**Finding a crystal with the required transverse speed of sound among crystals that contain arsenic**

The transverse speed of sound is to be 3.0 km/s, within 0.1 km/s, for one of 11 crystals that contain arsenic. Candidates are calculated singly with PBE, using GPAW. The mean atomic mass, already known for each candidate, is listed below.

| candidate | mean atomic mass (u) |
|---|---|
| GaAs (Pa-3) | 72 |
| YAs (rock salt) | 82 |
| Na4Ag2SbAs (Amm2) | 63 |
| In3AsP2 (I-4m2) | 80 |
| AlAs (wurtzite) | 51 |
| AlIn2As2P (P3m1) | 73 |
| TiAs (zinc blende) | 61 |
| InAs (rock salt) | 95 |
| AlAsO3 (R3m) | 30 |
| BAs (zinc blende) | 43 |
| Li3LaAsP (P3m1) | 44 |

In earlier results for crystals that contain arsenic, the mean atomic mass and transverse speed of sound mostly move in opposite directions, a higher mean atomic mass going with a lower transverse speed of sound. This shapes the choice.

We begin with AlAsO3, which gives 3.2 km/s.

Too high, so BAs is tried next, with its higher mean atomic mass of 43 u. Result: 5.0 km/s.

Against expectation, BAs moved away from the target. The mean atomic mass is therefore not decisive on its own. The search continues. Since the value exceeds the target, we choose a higher mean atomic mass: YAs (82 u), which gives 3.1 km/s.

That is close enough to the target, so this crystal is the answer.